## Locating a target volume per atom among crystals that contain ruthenium

Which of 11 crystals that contain ruthenium reaches a volume per atom of 12.6 Å³, within 0.1 Å³? Each candidate is calculated in turn with SevenNet-l3i5 in SevenNet. The mean atomic mass of each candidate is already known and is listed below.

| candidate | structure | mean atomic mass (u) |
|---|---|---|
| TiAlPtRu | P4mm | 93 |
| RuWN | R3m | 100 |
| Co2Ni2RuSi10 | R-3m | 41 |
| Ru5Mo | P-3m1 | 100 |
| PdRu2Si3 | P4mm | 65 |
| IrRu6 | P-3m1 | 114 |
| Sr2TiRuO6 | I4/m | 42 |
| IrRu11 | Pmm2 | 109 |
| Ru2Re | Cmcm | 129 |
| HfTiNb3Ru5 | Pm | 101 |
| SrRuO3 | Pnma | 47 |

In crystals that contain ruthenium, as earlier results show, the volume per atom mostly rises with the mean atomic mass, being larger where the mean atomic mass is higher, and the choice follows this. First, Ru5Mo is calculated, giving 14.3 Å³. Too high. Moving to a lower mean atomic mass, the next candidate is SrRuO3 (47 u), which gives 12.6 Å³. The crystal sought is thus found, its value meeting the target of 12.6 Å³ within the tolerance.